### Searching among crystals that contain vanadium for a chosen formation energy

The task is to find, among 11 crystals that contain vanadium, one whose formation energy equals -1.5916 eV/atom to within 0.0800 eV/atom. Candidates are calculated one after another with PBE, using GPAW 26.7.0. For each candidate, the mean atomic mass is available in advance, as shown here.

```
candidate  structure  mean atomic mass (u)
NbV2WSi8        Pmmm                 50.28
Ca2VSbO6        I4/m                 34.89
V2O5            Pbam                 25.98
VWCl2F6        Fm-3m                 41.97
ScVSiGe         P2_1                 49.15
V2Mn       CdI2 type                 52.27
VN         NiAs type                 32.47
TiVO4         P2_1/m                 27.13
V2FeAuO7          C2                 42.43
VO2             I4/m                 27.65
VCoCu           I4mm                 57.81
```

In crystals that contain vanadium, as earlier calculations show, a higher mean atomic mass mostly coincides with a higher formation energy. The search takes this tendency as its guide. The first candidate is VWCl2F6, whose formation energy comes out as -1.7396 eV/atom. Too low, then. Moving to a higher mean atomic mass leads to ScVSiGe (49.15 u), for which the calculation returns -0.5222 eV/atom. A linear estimate from the last two results gives a mean atomic mass of about 42.84 u. V2FeAuO7 is nearest among those left. Its mean atomic mass is 42.43 u, and it gives -1.6322 eV/atom. This crystal fulfils the requirement, and no further candidates need to be examined.